**Target electron affinity for SnSeS (single layer) and the biaxial strain in its plane that yields it**

The electron affinity of SnSeS (single layer) depends on the biaxial strain in its plane. Which biaxial strain in its plane gives 5.185 eV, within 0.007 eV? HSE06@PBE calculations in GPAW 26.7.0 are used to find out. Before these calculations, all structures had been relaxed with PBEsol. Runs are available only at 0, +1, +2 and +3 %.

Starting at 0 % gives 5.052 eV.
First run: extreme setting, value too low. Remaining settings lie on one side. Run at +2 % gives 5.144 eV.
A straight line through the two latest runs meets the target at about +2.9 %. At +3 %, the nearest setting, the run gives 5.184 eV.
That is close enough to 5.185 eV. Search done after three runs.